## Search over pressure for a chosen band gap of Ba2TiSnO6 (P4/mmm)

I want to know at which pressure the band gap of Ba2TiSnO6 (P4/mmm) reaches 2.38 eV, within 0.01 eV. I answer this with r2SCAN+rVV10 calculations in VASP 6.6.1. The crystal structures were relaxed beforehand with PBE, not with the method used here. The available runs cover 0, 4, 8 and 16 GPa and nothing in between.

The first run, at 0 GPa, gives 2.15 eV.

My first run used a setting at one end of the available range, and the value came out too low. That left only the settings on one side. I ran 4 GPa next, and it gave 2.21 eV.

A linear estimate gives about 15.3 GPa. The nearest available setting is 16 GPa, and there the value is 2.38 eV.

This result meets the target within the tolerance, and three runs were enough.